At what biaxial strain in the (0001) plane does the density of MgZn2CdO4 (P3m1) reach 5.178 g/cm³, to within 0.006 g/cm³? Calculations with PBE in VASP answer the question. Any answer has to come from a short list, since runs are available at -1.5, -1, -0.5 and 0 % and nowhere in between.

The first run, at -0.5 %, gives 5.161 g/cm³.

Because stretching a crystal usually lowers its density, a value that is too low points towards -1 %. Running that setting yields 5.192 g/cm³.

No available setting hits the target. The neighbouring settings -1 % and -0.5 % bracket 5.178 g/cm³, yet both miss it by more than the tolerance allows. The nearest result comes from -1 %, with 5.192 g/cm³. Interpolating linearly between them puts the target at roughly -0.77 %.